To find the share of Pd replaced by Au at which the bulk modulus of Pd (fcc) comes to 177.98 GPa (within 1.00 GPa), I did a series of EAM calculations with LAMMPS. Only 0, 25, 50, 75 and 100 % are available as settings for these runs.

Starting at 25 %, the calculation gave 182.14 GPa. The value was above the target, so I added a run at 75 % to see the direction. That gave 173.66 GPa. From a linear estimate through the last two runs, the target should be at about 50 %. At 50 %, the nearest available setting, the result was 177.36 GPa. That was close enough, so the search ended after three runs.